# Search among films with (110) faces that contain indium for a specified density of states near the Fermi level

The aim was to find which of 11 films with (110) faces that contain indium has a density of states near the Fermi level of 0.520 states/eV per atom to within 0.010 states/eV per atom. Candidates were calculated one after another with VASP 6.6.1 at the PBE level. For each candidate, the mean nearest-neighbour distance obtained in earlier calculations is summarized in the table below.

\begin{tabular}{lrrr}
\hline
candidate & crystal structure & film & mean nearest-neighbour distance (Å) \\
\hline
Li2InTlO2(110) & – & 9 Å, Tl at the surface & 2.125 \\
LiInO(110) & – & 9 Å, In at the surface & 2.116 \\
In3Sn2(110) & C2/m & 13.8 Å & 3.079 \\
NaIn(110) & CsCl type & 13.4 Å & 3.267 \\
Li2InAgO2(110) & – & 9 Å, Ag at the surface & 2.039 \\
InAuPdPt(110) & Pmm2 & 7.1 Å & 2.795 \\
In2Ni3Bi2(110) & C2/m & 8.0 Å & 2.631 \\
InN(110) & rock salt & 11.7 Å & 2.296 \\
InAuSn(110) & I4mm & 9.3 Å & 2.859 \\
In3Pb2Te5(110) & – & 11 Å, Pb at the surface & 3.076 \\
InAu(110) & P4/mmm & 10.7 Å & 2.979 \\
\hline
\end{tabular}

Earlier results for films with (110) faces that contain indium show that those with a larger mean nearest-neighbour distance mostly have a higher density of states near the Fermi level. This trend was used to guide the choice of candidates.

The calculation for In3Sn2(110), chosen as the first candidate, yielded 0.479 states/eV per atom. A crystal with a larger mean nearest-neighbour distance was required, since the result was too low. For NaIn(110), with 3.267 Å, the calculation yielded 0.526 states/eV per atom. With this value, the crystal sought was found, and no further candidates were examined.